The question was which of 9 crystals of space group C2/m that contain oxygen would reach a mean nearest-neighbour distance of 2.02 Å, to within 0.01 Å. To answer it, the mean nearest-neighbour distance was calculated for one candidate after another with PBEsol, using VASP. Before the search began, the mean atomic mass of each candidate was known. It is given below.

```
candidate   mean atomic mass (u)
Hf2In2O7                    63.5
VGaO4                       30.8
ZnPb2O3                     88.0
MgFeO2                      28.0
Ca2Ti3O8                    27.1
Ag2Sb8O21                   49.2
Sr3Ir2O7                    63.3
HfTa3O8                     70.8
NaLa3Au2O6                  77.5
```

Earlier results for crystals of space group C2/m that contain oxygen showed that those with a higher mean atomic mass mostly had a larger mean nearest-neighbour distance, and this was used to guide the choice of candidates.

1. First, VGaO4 was calculated, giving a mean nearest-neighbour distance of 1.78 Å.
2. This was too low, so a crystal with a higher mean atomic mass was chosen next: ZnPb2O3, whose mean atomic mass was 88.0 u. It gave 2.10 Å.
3. A linear estimate based on the last two results gave a mean atomic mass of about 73.7 u. The closest remaining candidate, HfTa3O8 at 70.8 u, gave 2.03 Å.

This matched the target of 2.02 Å, and the search was stopped.